I have 13 crystals of three elements to choose from, and I want one with a minimum direct gap of 2.00 eV within 0.20 eV. I compute the minimum direct gap for one candidate at a time, with HSE06@PBE in GPAW 26.7.0. The starting point was a set of structures relaxed earlier with PBE. The mean atomic mass of each candidate is already known and is listed below.

| candidate | structure | mean atomic mass (u) |
|---|---|---|
| SiPbC2 | P-4m2 | 64.83 |
| Cs2GeCl6 | Fm-3m | 61.24 |
| AlGa5N6 | R3 | 38.30 |
| Li4BrCl3 | Cmmm | 26.75 |
| Zr3HfO8 | P1 | 48.35 |
| Y2MgTe4 | P-6m2 | 101.79 |
| HfSi2O6 | C2 | 36.74 |
| Li2HfN2 | P-3m1 | 44.08 |
| Na4P3Br3 | Imm2 | 42.46 |
| LuClO | P4/nmm | 75.47 |
| MgCd2Te3 | P3m1 | 105.32 |
| BC2N | P222_1 | 12.21 |
| CaIn2Se4 | I-42m | 83.66 |

Earlier results for crystals of three elements show that those with a higher mean atomic mass mostly have a smaller minimum direct gap, and I used this to guide my choice.

I started with Li2HfN2. Its minimum direct gap comes out as 3.92 eV. The value is above the target. I therefore chose LuClO, with its higher mean atomic mass of 75.47 u, and got 6.40 eV. The result for LuClO moved away from the target, against the rule of thumb, so the mean atomic mass is not all that counts. I continue the search. Since the result is too high, I moved to MgCd2Te3, whose mean atomic mass is higher at 105.32 u. The result is 1.68 eV. A straight line through the last two results puts the target at a mean atomic mass of about 103.30 u. Of the remaining candidates, Y2MgTe4 comes nearest (101.79 u), and it gives 1.91 eV. With this result, I have found the crystal I was looking for, after four runs.